Among 11 crystals that contain indium, one with an effective electron mass of 0.11 mₑ within 0.01 mₑ is sought. The calculations use LDA in SIESTA 5.4.2, one candidate at a time. From earlier calculations, minimum direct gap is already known for each candidate:

```
candidate   structure  minimum direct gap (eV)
ScAlIn2O6          R3                      3.0
ZnInPTe           R3m                      0.5
In5AsP4           R3m                      0.4
Al2GaInS6       P-3m1                      1.0
ZnInPS            R3m                      0.8
AlGaIn3N5         R3m                      0.4
YIn5N6          P-3m1                      0.6
Zn3AlInO6         R3m                      1.6
Al2Ga2InN5         Cm                      2.0
In2Ge2O7         C2/m                      1.9
Ga2In3P5        I-4m2                      1.0
```

For crystals that contain indium, earlier results indicate that effective electron mass is mostly larger where minimum direct gap is larger. The search uses this to pick candidates. The search begins with In2Ge2O7, which gives 0.23 mₑ. Too high. Next is Al2GaInS6, whose minimum direct gap of 1.0 eV is smaller, with a result of 0.41 mₑ. The result for Al2GaInS6 moved away from the target, against the rule of thumb, so minimum direct gap is not all that counts. The search goes on. Since the result is above the target, In5AsP4 is chosen next for its smaller minimum direct gap of 0.4 eV. Its result is 0.04 mₑ. Next, ZnInPTe is chosen, since its minimum direct gap of 0.5 eV lies nearest to the 0.5 eV given by a straight line through the last two results. It gives 0.06 mₑ. The value lies below the target. A candidate with a larger minimum direct gap is needed. ZnInPS, at 0.8 eV, gives 0.11 mₑ. Being within the tolerance, this crystal concludes the search.